Screening of crystals that contain sulfur for a prescribed maximum zone-centre phonon frequency without LO shift

Objective: identify which of 9 crystals that contain sulfur has a maximum zone-centre phonon frequency without LO shift of 437 cm⁻¹, within 2 cm⁻¹. The maximum zone-centre phonon frequency without LO shift is calculated for one candidate at a time with Stillinger-Weber in LAMMPS. For each candidate, the volume per atom from earlier calculations is as follows.

| candidate | structure | volume per atom (Å³) |
|---|---|---|
| Zn7Se5S2 | R3m | 21.91 |
| Zn5Te4S | R3m | 26.53 |
| ZnHg2S3 | P3m1 | 23.20 |
| Zn4CdTe2S3 | R3m | 24.22 |
| Cd3Hg3SeS5 | P3m1 | 25.44 |
| ZnCd2HgS4 | Pm | 23.59 |
| ZnCd3HgS5 | Cm | 23.81 |
| ZnCdHgS3 | Cm | 23.11 |
| Zn6CdHgS8 | P3m1 | 21.01 |

For crystals that contain sulfur, earlier results indicate that volume per atom and maximum zone-centre phonon frequency without LO shift mostly move in opposite directions: a larger volume per atom goes with a lower maximum zone-centre phonon frequency without LO shift. This relation is used to select candidates. Candidate 1: Cd3Hg3SeS5. Calculated maximum zone-centre phonon frequency without LO shift: 374 cm⁻¹. Since the value falls short of the target, the search moves to a smaller volume per atom. Zn7Se5S2, at 21.91 Å³, gives 455 cm⁻¹. Joining the last two results by a straight line gives a volume per atom of about 22.69 Å³ for the target. The closest candidate left is ZnCdHgS3, at 23.11 Å³, which yields 438 cm⁻¹. The value lies within the tolerance around the target of 437 cm⁻¹, so this crystal is the one sought.